Among 14 crystals that contain gallium, one with a volume per atom of 17.966 Å³ within 0.700 Å³ is the goal. We compute the volume per atom candidate by candidate with rev-vdW-DF2 in VASP 6.6.1.

For every candidate, the mean atomic mass is available beforehand and appears in the table below.

| candidate | structure | mean atomic mass (u) |
|---|---|---|
| GaB3AsN3 | Cm | 27.39 |
| GaIn7TeSe7 | P3m1 | 97.12 |
| Ga2BN3 | Amm2 | 32.05 |
| Zr2GaC | P6_3/mmc | 66.05 |
| GaInS2 | I4/mcm | 62.17 |
| Ga2PF | R3m | 47.35 |
| Ga3In5Te8 | P3m1 | 112.75 |
| YGa2B3As6 | P3m1 | 59.19 |
| ScGaGeTe4 | R3m | 99.67 |
| Ga2GeBi2Te7 | P3m1 | 126.94 |
| Ga4B2P3N3 | P3m1 | 36.29 |
| GaSb3Te2SeS3 | Cm | 86.54 |
| GaBiTeSe2 | Cm | 112.85 |
| GaBiTeSe2 | P3m1 | 112.85 |

The search draws on a trend among crystals that contain gallium: in earlier results, those with a higher mean atomic mass mostly show a larger volume per atom.

For the first candidate, Ga3In5Te8, the calculation gives 34.165 Å³. Since the value is too high, the search moves to Ga4B2P3N3, whose mean atomic mass is lower at 36.29 u. Its result is 13.484 Å³. From the last two results, a linear estimate places the target at a mean atomic mass of about 52.86 u. We choose Ga2PF, whose mean atomic mass of 47.35 u is nearest, and obtain 18.343 Å³. The search therefore ends with this crystal, after three runs.